The question is which of 10 crystals of three elements has a maximum zone-centre phonon frequency without LO shift within 10 cm⁻¹ of 647 cm⁻¹. Calculations with PET-MAD-S 1.6 in UPET 0.3.1 are made for one candidate after another. For each candidate, the bulk modulus is available from earlier calculations. The table that follows gives these values.

| candidate | structure | bulk modulus (GPa) |
|---|---|---|
| Hg3Te2Se | Imm2 | 41 |
| ScNbB2 | Pmn2_1 | 165 |
| MgZnF4 | Cmmm | 106 |
| Ba4ClF7 | Pm | 34 |
| Cs2HfS3 | P2_1/m | 33 |
| Y2PF3 | Cmmm | 64 |
| Al7Sb5As2 | R3m | 55 |
| CaCuAs | P-62m | 64 |
| NaAlGa3 | P6/mmm | 46 |
| Hf3MoN4 | Cmmm | 245 |

Earlier results for crystals of three elements show that those with a higher bulk modulus mostly have a higher maximum zone-centre phonon frequency without LO shift. This guides the choice of candidates.

Beginning with Ba4ClF7, the calculated maximum zone-centre phonon frequency without LO shift is 340 cm⁻¹.

Being below the target, this calls for a candidate with a higher bulk modulus. ScNbB2, at 165 GPa, gives 653 cm⁻¹.

The search concludes with ScNbB2. Its result of 653 cm⁻¹ meets the target of 647 cm⁻¹.